# Finding the biaxial strain in the (100) plane at which CuAgS (Cmcm) reaches a target volume per atom

The goal is to find the biaxial strain in the (100) plane that brings the volume per atom of CuAgS (Cmcm) to 18.42 Å³, with a tolerance of 0.02 Å³. Each run is a PET-MAD-S 1.6 calculation in UPET. The settings you can choose from are 0, +0.75, +1.5 and +2.25 %, and nothing in between can be run.

We start at 0 % and get 18.03 Å³. The current value is too low. We know that stretching a crystal usually gives it more volume. That points to +1.5 % as the next setting, and it gives 18.29 Å³.

From a straight line through the last two points, the target should lie near +2.25 %. The closest setting we can use is +2.25 %, and there the result is 18.42 Å³. The result is within the tolerance, and the search is finished after three runs.